## Adjusting biaxial strain in the (110) plane to reach a target density in Na2Ti2Sb2O (I4/mmm)

The aim is to find the biaxial strain in the (110) plane that brings the density of Na2Ti2Sb2O (I4/mmm) to 4.409 g/cm³, within a tolerance of 0.010 g/cm³. The calculations are carried out with MACE-MPA-0 in MACE 0.3.16. Only the settings 0, +1.2, +2.4 and +3.6 % were available for the calculations.

The series began at +1.2 %, with a result of 4.570 g/cm³. It is known that stretching a crystal usually lowers its density. As the present value is too high, the search moved to +3.6 %, which gave 4.408 g/cm³. The result agrees with the target of 4.409 g/cm³ within the tolerance, so no further runs are needed. The search took two runs. Interpolation between the runs places exactly 4.409 g/cm³ near +3.59 %.